# Screening crystals of three elements for a chosen band gap

Among 10 crystals of three elements, we look for a band gap of 1.40 eV within 0.08 eV. Candidates are run one after another, with PBEsol in GPAW. The relaxed structures come from r2SCAN.

Each candidate's mean atomic mass is given here:

```
candidate	structure	mean atomic mass (u)
CsAuI3	I4/mmm	142.1
TiSnS4	P222_1	49.1
VCu3S4	P-43m	46.2
AlInO3	R-3	38.0
PdSeS	P2_13	72.5
Ga5Tl3C6	Pm	73.8
MgZnO2	Cm	30.4
Cu3Pd3Sn2	R-3m	93.4
SiGe5N8	R-3m	35.9
BaTiS3	P3m1	56.3
```

Earlier results for crystals of three elements show that a higher mean atomic mass mostly goes with a smaller band gap. This guides the choice.

1. For BaTiS3, the first candidate, the band gap is 0.64 eV.
2. The value is below the target. We move to a lower mean atomic mass and try MgZnO2 (30.4 u), which gives 1.84 eV.
3. From the last two results, a straight line gives about 39.9 u for the mean atomic mass. We take AlInO3 (38.0 u) and get 2.53 eV.
4. AlInO3 goes the wrong way, against the rule of thumb. The mean atomic mass alone does not decide the result. Since the result is too high, the next candidate has a higher mean atomic mass: TiSnS4, at 49.1 u, giving 1.45 eV.

This crystal is the one we were looking for.